Which of the films with (010) faces has the ionisation energy we are after?

Which of 14 films with (010) faces has an ionisation energy of 5.306 eV, to within 0.070 eV? We calculate the ionisation energy for one candidate at a time, using PBE in Quantum ESPRESSO. Here is the band gap of each candidate, as found in earlier calculations.

```
candidate	crystal structure	film	band gap (eV)
GaInN2(010)	Cm	5.1 Å	0.6
ZrTiO4(010)	P2_12_12	7.7 Å	2.6
Ga4SbAs2P(010)	Cm	6.2 Å	0.3
Ga6As5P(010)	Cm	18.2 Å	0.8
Ba3Cd2Sb4(010)	C2/m	4.9 Å	0.5
ZnCdO2(010)	Pmc2_1	6.1 Å	0.9
LiSbSe2(010)	P2_1/m	11.5 Å	0.4
Al2InAsP2(010)	–	12 Å, As at the surface	1.0
GeSnSb2Te5(010)	Cm	12.4 Å	0.5
Zn4TeSeS2(010)	Cm	4.0 Å	2.6
Na2Bi2TeS3(010)	Cm	8.3 Å	1.6
CaCl2(010)	Pnnm	9.7 Å	5.2
AlGaIn2N4(010)	Cm	5.0 Å	0.6
GaAlP2(010)	Pmc2_1	13.4 Å	1.4
```

In earlier results for films with (010) faces, the band gap and the ionisation energy mostly rise together, with a larger band gap going with a higher ionisation energy. This tells us which candidate to pick. Our first calculation is for Ga6As5P(010), and it gives 4.919 eV. We are below the target, so we go to GaAlP2(010), whose band gap is larger at 1.4 eV. This gives 5.479 eV. The last two results define a straight line that reaches the target at a band gap of about 1.2 eV. Al2InAsP2(010), with 1.0 eV, is the closest of the remaining crystals, and it gives 5.288 eV. That falls within the tolerance, so the search among the crystals is complete.